The question is which of 10 crystals that contain beryllium has a volume per atom of 19.41 Å³, within 0.30 Å³. The volume per atom is calculated for one candidate at a time with PBEsol in VASP 6.6.1. The following table gives the known mean atomic mass for every candidate.

```
candidate     structure  mean atomic mass (u)
Be2C       antifluorite                    10
Be2Sb3P           P-3m1                    69
CaBeBC             P3m1                    18
BeS                Cmcm                    21
Be2Sb            P4/nmm                    47
Mg2BeS3              C2                    26
BeS               I-4m2                    21
BeCl             P4/nmm                    22
BeI2             P4/mmm                    88
Be2Sb3P              Cm                    69
```

For crystals that contain beryllium, those whose mean atomic mass is higher have mostly had a volume per atom that is larger as well, according to earlier results. That guides which candidate comes next. Starting with BeS (Cmcm), the volume per atom is 15.43 Å³. Too low, so I pick Mg2BeS3, whose mean atomic mass is higher at 26 u. Its result is 16.17 Å³. A straight line through the last two results puts the target at a mean atomic mass of about 48 u. Of those left, Be2Sb comes nearest (47 u). It gives 14.25 Å³. Against the tendency, Be2Sb moved the value away from the target. Mean atomic mass is clearly not all that counts. I continue. Since the value is too low, a higher mean atomic mass is needed. Be2Sb3P (P-3m1) has 69 u and gives 19.20 Å³. That matches the target of 19.41 Å³, and the search stops after four runs.